# A search over the biaxial strain in the (0001) plane for a target density of Hf5Se8S2 (P-3m1)

For Hf5Se8S2 (P-3m1), I determine with PBE+D3(BJ) calculations in VASP 6.6.1 the biaxial strain in the (0001) plane at which the density comes to 7.43 g/cm³ within 0.03 g/cm³. For this question I was limited to -1.5, 0, +1.5 and +3 %.

A first calculation at +1.5 % results in 7.25 g/cm³. At this point my result was too low. It is known that stretching a crystal usually lowers its density, so the next setting I chose was 0 %, and it yielded 7.42 g/cm³. This matches the target of 7.43 g/cm³ within the tolerance, so I stopped the search after two runs.